This search looks for a density of 4.0 g/cm³, within 0.1 g/cm³, among 9 crystals of four elements. Each candidate is calculated in turn, using PBE+D3(BJ) in VASP 6.6.1. Known mean atomic mass of each candidate:

\begin{tabular}{lr}
\hline
candidate & mean atomic mass (u) \\
\hline
AlGa2B3As6 (Amm2) & 54.03 \\
Hf2TiSnS8 (Cm) & 65.00 \\
TiWSe2S2 (P-6m2) & 75.63 \\
TaBi2SbI2 (P-6m2) & 162.41 \\
SrCa2SnF8 (P4mm) & 36.54 \\
TaReMo2S8 (Pmm2) & 67.96 \\
Sr2CoBr2O2 (I4/mmm) & 60.85 \\
InCuBi2Se5 (P3m1) & 110.13 \\
In2As3P4N3 (P3m1) & 51.69 \\
\hline
\end{tabular}

The search relies on a rule for crystals of four elements. From earlier results, those with a higher mean atomic mass mostly show a higher density.

1. The search begins with TiWSe2S2, which gives 6.6 g/cm³.
2. The result is above the target. Next is SrCa2SnF8, whose mean atomic mass is lower, at 36.54 u. It gives 3.9 g/cm³.

The search is complete. This is the crystal it was looking for.